We calculate the electron affinity of 10 single layers one after the other with PBEsol in GPAW 26.7.0, until a value lies within 0.070 eV of 4.534 eV. Crystal structures were taken from earlier PBE relaxations. Earlier calculations already provide the band gap for each candidate. These values are:

```
candidate  band gap (eV)
CdSnCl4             2.95
Sc2Te3              0.60
ZnAu2SiS4           1.67
Hf3TiSe8            0.17
GeS                 1.66
ZrHf2SeS5           0.93
In2TeSe             1.35
Ti3Se5S             0.50
BiSb3Te6            0.66
Bi2Te2O             0.43
```

Earlier results for single layers show that those with a larger band gap mostly have a smaller electron affinity. This guides the choice of candidates.

The search begins with GeS, which gives 3.496 eV.

The result falls short of the target. Moving to a smaller band gap, we take Sc2Te3 (0.60 eV), which gives 4.760 eV.

The last two results, on a straight line, place the target near a band gap of 0.79 eV. We take BiSb3Te6, the closest of the rest at 0.66 eV, and obtain 4.519 eV.

This crystal fits the requirement within the tolerance, which completes the search after three runs.